At which biaxial strain in the (100) plane the density of NaZnSiHO4 (P2_12_12_1) comes to 3.223 g/cm³, within 0.005 g/cm³, is settled here by calculations with PET-OMAD-S in UPET 0.3.1. Only the settings 0, +0.75, +1.5 and +2.25 % were available for the runs.

A first run is made at +1.5 % and gives 3.191 g/cm³. It is known that stretching a crystal usually lowers its density. With the present value too low, the next run therefore uses 0 %, which yields 3.254 g/cm³.

A straight line through the last two runs reaches the target at about +0.74 %. The nearest available setting is +0.75 %, and it gives 3.222 g/cm³. This is within the tolerance, so the search ends here.